Crystals that contain hafnium screened for minimum direct gap

Which of 8 crystals that contain hafnium has a minimum direct gap of 3.391 eV, within 0.090 eV? The minimum direct gap is calculated with LDA in GPAW, one candidate at a time. The formation energy of every candidate has been calculated before. These values appear in the table.

| candidate | formation energy (eV/atom) |
|---|---|
| HfSi5N8 (I-4) | −1.29 |
| Hf4SO7 (P1) | −3.52 |
| ZrHfGe2O6 (P4/mmm) | −2.38 |
| HfPtS4 (P2/m) | −1.03 |
| HfTiO4 (I4_1/a) | −3.64 |
| HfSnPb2O6 (P4/mmm) | −2.24 |
| Hf3Ge3N8 (Pm) | −0.93 |
| HfNiSi (half-Heusler) | −0.88 |

We rely on a trend seen in crystals that contain hafnium. There, the minimum direct gap is mostly smaller when the formation energy is higher. The trend applies only to crystals that contain hafnium.

First comes HfSnPb2O6. The calculated minimum direct gap is 2.428 eV. Too low. Next comes Hf4SO7, whose formation energy is lower at −3.52 eV/atom. Its result is 3.270 eV. Since the result is too low, the next choice is HfTiO4, with a lower formation energy of −3.64 eV/atom. The calculation gives 3.386 eV. The result matches the target within the tolerance. The search ends with this crystal after three runs.